Which of 8 crystals that contain cadmium has a formation energy of -1.201 eV/atom, within 0.020 eV/atom? The formation energy is calculated with HSE06 in the unnamed code, one candidate at a time.

For each candidate, the mean nearest-neighbour distance is known from earlier calculations:

```
candidate         mean nearest-neighbour distance (Å)
Zn2CdO3 (Cmc2_1)                                 2.01
ZnCd5O6 (P31m)                                   2.10
Cd2BiSbO6 (R3)                                   2.08
CdBiO3 (R3)                                      2.16
CdSbO3 (R3)                                      2.08
Cd2Ge3 (C2/m)                                    2.74
Mg2ZnCdO4 (P3m1)                                 1.99
ZnCd2O3 (Cmc2_1)                                 2.05
```

Within crystals that contain cadmium, earlier data link a larger mean nearest-neighbour distance with a higher formation energy in most cases. This guides the choice, and the rule is not applied beyond crystals that contain cadmium.

A first calculation for Cd2Ge3 yields 0.319 eV/atom. Above target, so a smaller mean nearest-neighbour distance is needed. CdBiO3, at 2.16 Å, gives -0.956 eV/atom. Drawing a straight line through the last two results gives a mean nearest-neighbour distance near 2.05 Å. ZnCd2O3, with 2.05 Å, is the closest left and gives -1.197 eV/atom. The value lies within the tolerance, so this crystal is the answer to the search.